Which of the crystals of three elements meets a target elastic constant C11

Calculations with MACE-MPA-0+D3(BJ) in MACE search 11 crystals of three elements for an elastic constant C11 of 342.93 GPa, within 10.00 GPa, one candidate at a time.

Earlier calculations give the formation energy of each candidate, as the table below lists.

| candidate | structure | formation energy (eV/atom) |
|---|---|---|
| Sn2Se3S | P3m1 | -0.439 |
| NbTlC2 | P6_3mc | 0.876 |
| ZrHfO4 | P-4m2 | -3.660 |
| MgHfO3 | R32 | -3.397 |
| Cu3AgO2 | R-3m | -0.353 |
| Zn3CdO4 | R3m | -1.434 |
| In5SbAs4 | R3m | -0.139 |
| TiNiCl6 | R3 | -1.371 |
| ScAlO3 | R32 | -3.433 |
| KSbS2 | R-3m | -0.824 |
| LiBrO3 | R3m | -0.792 |

Earlier results for crystals of three elements show that those with a higher formation energy mostly have a lower elastic constant C11, and this guides the choice of the next candidate.

The first candidate is Sn2Se3S, and its elastic constant C11 is 98.27 GPa.

Since the value is too low, the search moves to ZrHfO4, whose formation energy is lower at -3.660 eV/atom. Its result is 349.44 GPa.

This crystal fits the target of 342.93 GPa, and the search concludes after two runs in total.